### Band gap across crystals that contain strontium: a targeted search

This experiment searches 14 crystals that contain strontium for a band gap of 2.30 eV, with a tolerance of 0.20 eV. The band gap of each candidate is obtained separately with PBEsol in FLEUR MaX-R8.1. Structural relaxation preceded these calculations and was done with r2SCAN. The mean atomic mass of each candidate is already known and is listed below.

```json
[
  {"candidate": "SrHfO3", "structure": "I4/mcm", "mean atomic mass (u)": 63},
  {"candidate": "Sr2ZrSnO6", "structure": "I4/m", "mean atomic mass (u)": 48},
  {"candidate": "Sr3SeS2", "structure": "P-3m1", "mean atomic mass (u)": 68},
  {"candidate": "BaSrZrTiO6", "structure": "F-43m", "mean atomic mass (u)": 46},
  {"candidate": "SrCd2Bi2", "structure": "P-3m1", "mean atomic mass (u)": 146},
  {"candidate": "Sr2TiFeO6", "structure": "Fm-3m", "mean atomic mass (u)": 37},
  {"candidate": "SrZrO3", "structure": "cubic perovskite", "mean atomic mass (u)": 45},
  {"candidate": "SrPt2PbO6", "structure": "P-6m2", "mean atomic mass (u)": 78},
  {"candidate": "Rb5Sr2Bi3", "structure": "I4/mmm", "mean atomic mass (u)": 123},
  {"candidate": "BaSrZrSnO6", "structure": "F-43m", "mean atomic mass (u)": 53},
  {"candidate": "SrCaO2", "structure": "P-3m1", "mean atomic mass (u)": 40},
  {"candidate": "SrIn", "structure": "CsCl type", "mean atomic mass (u)": 101},
  {"candidate": "SrCaTe2", "structure": "R-3m", "mean atomic mass (u)": 96},
  {"candidate": "Sr2Ca2As2O", "structure": "I4/mmm", "mean atomic mass (u)": 60}
]
```

Among crystals that contain strontium, earlier calculations indicate that a higher mean atomic mass usually goes with a smaller band gap, and the search is guided accordingly.

1. SrPt2PbO6 is calculated first, giving a band gap of 0.94 eV.
2. Too low. Moving to a lower mean atomic mass, the search takes Sr2ZrSnO6, whose mean atomic mass is 48 u, and obtains 4.10 eV.
3. On a linear estimate the target corresponds to a mean atomic mass of about 65 u. Among those left, SrHfO3 lies closest with 63 u. Its result is 4.05 eV.
4. The result exceeds the target. The next candidate therefore has a higher mean atomic mass: Sr3SeS2 (68 u), which gives 2.20 eV.

This crystal is therefore the one sought, and no further candidates are examined.